Target: a volume per atom of 21.86 Å³ for Al2GaP3 (Imm2), with a tolerance of 0.03 Å³. We vary the share of P replaced by As and calculate each case with GFN1-xTB in tblite. The available runs are at 0, 33.3, 66.7 and 100 % only.

Starting from 100 %, we obtain 22.44 Å³. The first run used an end of the available range and gave a value above the target. Only settings on one side remain, so 33.3 % is run next. It gives 21.85 Å³. That is within the tolerance, so the search stops here.